# Selecting from crystals with the half-Heusler structure by minimum optical phonon frequency

Calculations with r2SCAN in VASP 6.6.1, one candidate at a time, are to find which of 9 crystals with the half-Heusler structure has a minimum optical phonon frequency of 163 cm⁻¹ within 4 cm⁻¹. Earlier calculations give the mean nearest-neighbour distance of each candidate, as listed in the table below.

| candidate | mean nearest-neighbour distance (Å) |
|---|---|
| LuNiSb | 2.699 |
| MgAlAu | 2.676 |
| PtIrSi | 2.444 |
| MnPdSb | 2.689 |
| VFeBi | 2.552 |
| CoPtSi | 2.367 |
| YInPd | 2.879 |
| CaHgBi | 3.130 |
| MgHgSb | 2.966 |

In crystals with the half-Heusler structure, as earlier results show, the minimum optical phonon frequency mostly falls as the mean nearest-neighbour distance rises, being lower where the mean nearest-neighbour distance is larger, and the choice follows this.

Starting with YInPd, the result is 109 cm⁻¹.

Since the result is too low, MgAlAu is taken next, with its smaller mean nearest-neighbour distance of 2.676 Å. It gives 195 cm⁻¹.

Drawn through the last two results, a straight line meets the target at a mean nearest-neighbour distance of about 2.752 Å. Nearest among those left is LuNiSb, at 2.699 Å. It yields 162 cm⁻¹.

This crystal is therefore the one sought, found after three runs.